A target formation energy among crystals that contain tungsten

Among 11 crystals that contain tungsten, we seek one with a formation energy of -0.8596 eV/atom within 0.0200 eV/atom. The calculations use PBE+D3(BJ) as implemented in VASP, one candidate at a time. For each candidate, the mean nearest-neighbour distance is known from previous calculations. These values are shown below.

```
candidate          mean nearest-neighbour distance (Å)
TaReW2S8 (P-6m2)                                2.4168
WMoS4 (R3m)                                     2.4030
TiWMo2S8 (Pm)                                   2.4057
NbWS4 (Pm)                                      2.4245
WMo2Se2S4 (Cm)                                  2.4261
TiWSeS3 (P3m1)                                  2.4350
WSeS (P-3m1)                                    2.4524
HfW3Te2Se6 (P3m1)                               2.6035
W4Se5S3 (P3m1)                                  2.4835
WMo3Se8 (Imm2)                                  2.5294
WTeS (Pm)                                       2.5377
```

The choice of candidates follows a trend in earlier results for crystals that contain tungsten. There, a larger mean nearest-neighbour distance mostly comes with a higher formation energy.

Our first candidate, NbWS4, yields -1.0585 eV/atom. The result undershoots. A larger mean nearest-neighbour distance should help, so we take W4Se5S3 (2.4835 Å). It returns -0.6910 eV/atom. A straight line through the last two results puts the target at a mean nearest-neighbour distance of about 2.4564 Å. Among the remaining candidates, WSeS comes nearest, at 2.4524 Å. It gives -0.7408 eV/atom. Since the value is above the target, we try WMo2Se2S4, with a smaller mean nearest-neighbour distance of 2.4261 Å. This gives -0.8725 eV/atom. The target, -0.8596 eV/atom, is thus met by this crystal. In total the search took four runs.